The pressure at which Si2GeSnO8 (Immm) attains a given static permittivity

Calculations with PBEsol in VASP 6.6.1 serve to find the pressure at which the static permittivity of Si2GeSnO8 (Immm) equals 13.5 within 0.1. Calculations are available only at 0, 3, 6, 9 and 12 GPa.

Starting at 0 GPa, the result is 14.2.

The value from the first run, made at an extreme setting, exceeds the target. With the search thus confined to one side, 3 GPa follows and gives 13.5. With this value inside the tolerance, no further runs are needed.